In this protocol the pressure is varied until the lattice parameter a of Rb2MnTe2 (Ibam), calculated with PBEsol in GPAW, matches 7.16 Å within 0.03 Å. Only the settings 0, 2, 4 and 8 GPa are admissible in the runs, which means that the search proceeds over these values alone.

The search opens with a run at 0 GPa, which gives 7.54 Å. As the current result is too high and pressure usually shortens the lattice parameters, the search continues on the side this indicates, with 4 GPa. That run gives 7.16 Å. The result therefore agrees with the target of 7.16 Å within the tolerance, and no further runs are needed.